In this example we ask at which strain along [010] under uniaxial stress the uniaxial stress of Nb2PtIrMo4 (Pm) reaches -7.4 GPa, within 0.7 GPa. We answer the question with calculations using r2SCAN in the unnamed plane-wave code. In the present case, a calculation can be run at -1.6, -0.8, +0.8 and +1.6 % only.

The first run, at +0.8 %, gives 3.2 GPa. Our result is too high, and we use what is known to decide the next step. As more stretching needs more tensile stress, the appropriate setting is -1.6 %. With it we obtain -7.1 GPa. The value agrees with the target of -7.4 GPa within the tolerance, which concludes the search after two runs.